# A search over the biaxial strain in the (001) plane for a given minimum direct gap of CsF (rock salt)

For CsF (rock salt), the question was which biaxial strain in the (001) plane would bring the minimum direct gap to 5.689 eV, within 0.010 eV. Runs with PBEsol in SIESTA were made to settle it. Runs could be carried out only at -3, -2, -1 and 0 %, so the search was restricted to these settings.

The first run, at 0 %, gave 5.757 eV.

With the first run at the end of the available range and its result too high, every remaining candidate lay on one side. We took -2 % next and obtained 5.617 eV.

A straight line through the last two runs reached the target at about -1.0 %. The nearest available setting was -1 %, which gave 5.688 eV.

The result was close enough to 5.689 eV, within the tolerance, and the search stopped here.